In this example we want to find the biaxial strain in the (001) plane at which the strain normal to the plane of ZnCdCu4Sn2S8 (C2) comes to -0.79 %, within 0.20 %. We answer this with calculations using HSE06 in VASP. Only -2, -1, +1 and +2 % are available as settings for the runs, and any answer must be chosen from among them.

A first run at -2 % gives us 1.68 %.

Because the current value is too high, we need to push it the other way. Here a basic physical fact helps: a crystal that is stretched in a plane usually gets thinner across it. Following it, we choose +1 % and obtain -0.75 %. The result lies within the tolerance, which means the search is finished. Reaching -0.79 % took two runs.